Tuning the band gap of H9C11O (P-1) through the pressure

The question is at what pressure the band gap of H9C11O (P-1) equals 4.24 eV, give or take 0.03 eV. Each run is a DD-PBE0 calculation in VASP 6.6.1. Before the calculations, each structure was relaxed with rVV10. The choice is limited to 0, 1, 2, 3 and 4 GPa. Settings in between can't be run.

We start at 0 GPa and get 4.43 eV. Too high on the first run, at the edge of the range. Only one direction is left to search. With 2 GPa, the result is 4.12 eV. The linear estimate from the last two runs is about 1.2 GPa. The closest available setting is 1 GPa, and it gives 4.23 eV. This meets the target, and we stop.